This section searches 11 crystals that contain aluminium for one whose phonon-limited resistivity at 300 K equals 57.57 μΩ cm, allowing a deviation of 0.70 μΩ cm. Each candidate is calculated separately in the unnamed code with r2SCAN.

The following table lists the Drude plasma energy of the candidates, taken from earlier calculations.

| candidate | Drude plasma energy (eV) |
|---|---|
| Hf2AlC (R-3m) | 4.29 |
| Hf2AlSi2 (Immm) | 4.44 |
| V5Al (Cmmm) | 3.82 |
| AlGa2Co2 (P-3m1) | 4.87 |
| Ti2AlMo (P4/mmm) | 4.17 |
| Al3NiRu2 (P4/mmm) | 5.50 |
| Ta2Al3Pt (R-3m) | 4.00 |
| Ti2AlW (P4/mmm) | 4.12 |
| AlGaNi2 (Heusler) | 7.35 |
| TiAl2Ni (P4/mmm) | 4.32 |
| Al4CuIr (I422) | 5.77 |

Earlier results for crystals that contain aluminium show that those with a higher Drude plasma energy mostly have a lower phonon-limited resistivity at 300 K. This tendency guides the choice of candidates here.

The calculation for Ta2Al3Pt, taken first, gives 18.51 μΩ cm.

Since the result falls short of the target, the next candidate is chosen with a lower Drude plasma energy. This is V5Al, with a Drude plasma energy of 3.82 eV, and its calculation yields 57.56 μΩ cm.

As this value is within the tolerance of the target, the search is concluded, and this crystal is the one sought.